Question: which of 8 crystals that contain nitrogen has an effective hole mass of 0.17 mₑ, within 0.01 mₑ? The effective hole mass is calculated for one candidate at a time, with RPBE in SIESTA 5.4.2. The table below gives the band gap of the candidates as found in earlier calculations.

```
candidate         band gap (eV)
B2PN (P3m1)                0.65
BN (zinc blende)           4.63
YAlGaN3 (Imm2)             1.24
AlGa5N6 (Cm)               1.99
ScAlGaN3 (Imm2)            1.67
B2PN (P-4m2)               0.61
AlIn3N4 (Cm)               0.34
AlGaInN3 (Imm2)            1.00
```

Among crystals that contain nitrogen, a larger band gap mostly goes with a larger effective hole mass, according to earlier results. The choice follows this. First candidate: B2PN (P3m1), with an effective hole mass of 0.34 mₑ. The result is above target. Next comes AlIn3N4, whose band gap is smaller at 0.34 eV, and it gives 0.17 mₑ. Match found. The search ends with this crystal.